Reaching a set band gap in CdTe (wurtzite) by changing the thickness of a film with (10-10) faces

For CdTe (wurtzite), which thickness of a film with (10-10) faces brings the band gap to 1.06 eV, within 0.03 eV? We calculate it with PBE, using Quantum ESPRESSO. Only 4, 8.1, 12.1 and 16.2 Å are possible settings for a run here.

Run one, at 12.1 Å: 1.19 eV. Too high, and with a single point the direction is unclear. A second run at 8.1 Å gives 1.37 eV. We stepped the wrong way, so we turn around to 16.2 Å. The result is 1.06 eV. That lands within the tolerance around the target 1.06 eV, and we stop.